**The change in volume per atom of bismuth-doped crystals that contain tin: locating a target value**

Among 14 bismuth-doped crystals that contain tin, one is to be found whose change in volume per atom equals 0.4 % within a tolerance of 0.1 %. The candidates are calculated one after another, with PET-OMat-S in UPET 0.3.1.

The distance to the site's neighbours of each candidate is known from earlier calculations and is listed in the table below.

<table>
<tr><th>candidate</th><th>crystal structure</th><th>defect</th><th>mean distance to neighbours (Å)</th></tr>
<tr><td>NiCu2SnSe4</td><td>I-4</td><td>Bi-doped, cell of 32 atoms</td><td>2.79</td></tr>
<tr><td>Sn3N4</td><td>Fd-3m</td><td>Bi-doped, cell of 28 atoms</td><td>2.24</td></tr>
<tr><td>Sr3SnO</td><td>Pm-3m</td><td>Bi-doped, cell of 35 atoms</td><td>3.71</td></tr>
<tr><td>PtSn2</td><td>fluorite</td><td>Bi-doped, cell of 24 atoms</td><td>2.93</td></tr>
<tr><td>SiGe3Sn2N8</td><td>Pm</td><td>Bi-doped, cell of 28 atoms</td><td>2.16</td></tr>
<tr><td>Si3Ge2SnN8</td><td>Pm</td><td>Bi-doped, cell of 28 atoms</td><td>2.16</td></tr>
<tr><td>Si7Sn3</td><td>R3m</td><td>Bi-doped, cell of 40 atoms</td><td>2.70</td></tr>
<tr><td>Cd2GeSnO6</td><td>R3</td><td>Bi-doped, cell of 40 atoms</td><td>2.21</td></tr>
<tr><td>Si2SnO6</td><td>C2</td><td>Bi-doped, cell of 36 atoms</td><td>2.15</td></tr>
<tr><td>Si2GeSnC2</td><td>I-4m2</td><td>Bi-doped, cell of 30 atoms</td><td>2.35</td></tr>
<tr><td>Si3Ge4Sn</td><td>Amm2</td><td>Bi-doped, cell of 32 atoms</td><td>2.75</td></tr>
<tr><td>SiGeSn2</td><td>R3m</td><td>Bi-doped, cell of 28 atoms</td><td>2.78</td></tr>
<tr><td>SiSnC2</td><td>R3m</td><td>Bi-doped, cell of 28 atoms</td><td>2.22</td></tr>
<tr><td>Na3Sn</td><td>I4/mmm</td><td>Bi-doped, cell of 32 atoms</td><td>3.43</td></tr>
</table>

For bismuth-doped crystals that contain tin, earlier results indicate that the change in volume per atom is mostly smaller where the distance to the site's neighbours is larger. This trend is used in choosing the next candidate. The first candidate chosen is Bi-doped Si3Ge4Sn. Its change in volume per atom is calculated as 2.4 %. As the result is too high, Bi-doped Na3Sn is taken next, its distance to the site's neighbours of 3.43 Å being larger. The calculation gives 0.4 %. This meets the target: Bi-doped Na3Sn gives 0.4 %.